## In search of the right strain along [110] under uniaxial stress: the minimum direct gap of K3TaNb2O9 (P4mm)

The aim here is to find the strain along [110] under uniaxial stress at which K3TaNb2O9 (P4mm) attains a minimum direct gap of 3.985 eV, to within 0.010 eV. The answer comes from calculations with HSE06@PBE, run in GPAW 26.7.0. The geometries were not optimised in these calculations but taken from an earlier relaxation with PBEsol. Within this study, a crystal can be computed at 0, +1, +2 and +3 % only.

A first calculation at 0 % yields 4.219 eV.

With the extreme setting of the first run giving too high a result, every remaining candidate lay on a single side of it. Of these, +2 % was tried next, and the calculation returned 4.066 eV.

A straight line through the previous two results meets the target at approximately +3.1 %. Running at the nearest available setting, +3 %, gives 3.981 eV.

The result falls within the tolerance, which concludes the search.